The question here is what pressure brings the lattice parameter a of CoNiRuSi6 (P3m1) to 3.829 Å, within 0.002 Å. Runs with PBEsol in GPAW are used to find it. Calculations exist at 0, 1.5, 3 and 4.5 GPa. Settings in between were not run.

The first setting tried is 1.5 GPa, and the result is 3.818 Å. Because pressure usually shortens the lattice parameters, a value that is too low tells us which side to search next. The next setting is 0 GPa, with a result of 3.830 Å. Since this falls within the tolerance, the search is complete.